### ZrPtSe4 (P-3m1): choosing the strain along [11-20] under uniaxial stress to reach a given density

At what strain along [11-20] under uniaxial stress does the density of ZrPtSe4 (P-3m1) come to 7.56 g/cm³, within 0.01 g/cm³? Calculations with PBE+D3(BJ) in VASP 6.6.1 provide the answer. I could run the calculations only at the following settings: -3, -2, -1 and 0 %.

The starting point was 0 %, where the value came out as 7.49 g/cm³. The last result was too low, and because stretching a crystal usually lowers its density, the following run used −2 %. It returned 7.57 g/cm³. This is within the tolerance, so the search ended there after two runs. Between the runs, the value of 7.56 g/cm³ would be met exactly at roughly −1.75 %.